At which pressure does the lattice parameter a of KScRu2O6 (P4/mmm) reach 3.879 Å, within 0.004 Å? I ran vdW-DF-cx calculations in SIESTA to find out. For this check, the available settings are 0, 3, 6 and 12 GPa, so the answer has to come from one of those.

First run at 12 GPa: 3.839 Å. The value so far is too low. Since pressure usually shortens the lattice parameters, the next run goes to 6 GPa, which gives 3.878 Å. Close enough to the target of 3.879 Å. Done after two runs.